At which pressure does the Fermi velocity of InTe (rock salt) reach 10.8 ×10⁵ m/s, within 0.1 ×10⁵ m/s? Calculations with PBEsol in VASP answer this. Runs are possible only at 0, 1, 2 and 4 GPa.

The search begins at 0 GPa, with a result of 10.3 ×10⁵ m/s. With the first run at a limit of the range and its value too low, the remaining choices all lie on one side. The run at 1 GPa yields 10.5 ×10⁵ m/s. Drawing a straight line through the last two points puts the target near 2.5 GPa, so 2 GPa comes next and gives 10.8 ×10⁵ m/s. This falls within the tolerance, so the search for 10.8 ×10⁵ m/s ends with three runs.

The table gives every run in order of execution.

| pressure (GPa) | mean Fermi velocity (×10⁵ m/s) |
|---|---|
| 0 | 10.3 |
| 1 | 10.5 |
| 2 | 10.8 |